# Searching among crystals that contain aluminium for a wanted density

Using PET-OMat-S in UPET, we calculate the density of one candidate at a time, looking among 10 crystals that contain aluminium for one that gives 6.886 g/cm³ within 0.200 g/cm³.

For every candidate, the mean atomic mass is already known. The table lists it.

| candidate | structure | mean atomic mass (u) |
|---|---|---|
| Li3Sc2AlAs3I3 | P31m | 62 |
| YAlAsP | Pmm2 | 55 |
| TiTaAl2 | P2/m | 71 |
| Al2CuIr | Cmme | 77 |
| Al3B2P5 | R3m | 26 |
| Al3Ni2Ru | P4/mmm | 50 |
| VAl4HgSe8 | F-43m | 71 |
| AlSiP | P3m1 | 29 |
| AlFe2Co4Ge | P4/nmm | 56 |
| MgAlInO4 | R3m | 33 |

Among crystals that contain aluminium, earlier results show that the density is mostly higher when the mean atomic mass is higher. This guides our choice of candidate.

We start with Al3B2P5. The calculation gives 2.493 g/cm³. Since the value falls short, we look for a higher mean atomic mass. Li3Sc2AlAs3I3 has 62 u, and its result is 4.114 g/cm³. The result is below the target. Following the rule of thumb, we move to a higher mean atomic mass and choose Al2CuIr (77 u), which gives 9.438 g/cm³. To bring the value down toward the target, we try TiTaAl2, with a lower mean atomic mass of 71 u. The result is 6.889 g/cm³. This crystal matches the target closely enough, and the search is complete.